At which pressure does Ti3TaSi4 (Pmmm) have a volume per atom of 14.79 Å³, within 0.02 Å³? This is determined with r2SCAN calculations in VASP. Runs are possible only at 0, 1.5, 3 and 4.5 GPa.

Starting at 4.5 GPa gives 14.35 Å³. The current value is too low, and pressure lowers the volume per atom. The search therefore moves to 3 GPa. The result there is 14.49 Å³. A straight-line estimate gives about -0.2 GPa. The nearest setting, 0 GPa, yields 14.79 Å³. With this result inside the tolerance, the search ends. It took three runs.

The table below lists all runs described above, in the order in which they were made.

```
pressure (GPa),volume per atom (Å³)
4.5,14.35
3,14.49
0,14.79
```